**Adjustment of strain along [001] under uniaxial stress to set the volume per atom of KTaO3 (cubic perovskite)**

The strain along [001] under uniaxial stress is sought at which KTaO3 (cubic perovskite) has a volume per atom of 12.515 Å³, with a tolerance of 0.020 Å³. Calculations with PET-OMAD-S in UPET 0.3.1 decide the question. The set of permitted settings is restricted to -4.5, -3, -1.5 and 0 %.

Starting at 0 %, the result is 12.657 Å³.

Present result: too high. Relevant relation: stretching a crystal usually gives it more volume. Next setting: -1.5 %. Result at -1.5 %: 12.523 Å³. The value at -1.5 %, 12.523 Å³, satisfies the target of 12.515 Å³.